Using PBE in VASP, we determined the biaxial strain in its plane required for the film height of GeSb2Te4 (single layer) to equal 11.038 Å within 0.020 Å. Runs are available at -2, -1, 0, +1 and +2 % and at no other settings.

At −1 %, the initial run gave a value of 11.249 Å. As this exceeds the target and the direction of change was not yet known, we performed a further calculation at +1 %, which yielded 11.051 Å. The result is within the tolerance, and no further runs were needed. In total the search took two runs.